Among 12 crystals of three elements, the task is to identify a crystal whose minimum direct gap equals 1.282 eV within 0.080 eV. Each candidate in turn is calculated with TPSS in VASP 6.6.1. The crystal structures were not relaxed with the method used for the properties but, in a preceding step, with r2SCAN+rVV10.

The following table gives the mean atomic mass of each candidate, which is known beforehand.

```
candidate	mean atomic mass (u)
CrWO6 (Amm2)	41.5
B3SbN2 (R32)	30.4
AlB2N3 (Cmcm)	15.1
GaBN2 (Pmm2)	27.1
SiGe4C3 (Pmm2)	44.3
B3PN2 (R32)	15.2
W2TeSe3 (P3m1)	122.0
AlBN2 (Pmm2)	16.5
InB2N3 (Cmcm)	29.7
B3AsN2 (R32)	22.6
SnPBr (P3m1)	76.5
W4Te7Se (Cm)	142.3
```

Among crystals of three elements, earlier results show that those with a higher mean atomic mass mostly have a smaller minimum direct gap. This trend guided the choice of candidates.

For AlBN2, the first candidate, the minimum direct gap is 2.882 eV. As this is above the target, the next candidate is SnPBr, whose mean atomic mass of 76.5 u is higher. Its calculation yields 1.232 eV. This crystal therefore meets the target of 1.282 eV, and no further candidates need to be examined.